## Volume per atom of Zn2SeS (R3m) as a function of pressure

Using GPAW with PBEsol, we search for the pressure that brings the volume per atom of Zn2SeS (R3m) to 20.279 Å³ within 0.060 Å³. Calculations are available only at 0, 1.5, 3 and 4.5 GPa.

Starting at 3 GPa gives 19.944 Å³. The result so far is too low. Given that pressure lowers the volume per atom, 1.5 GPa is run next and yields 20.314 Å³.

This meets the target of 20.279 Å³ within tolerance, ending the search after two runs. Interpolated, the setting for exactly 20.279 Å³ is about 1.64 GPa.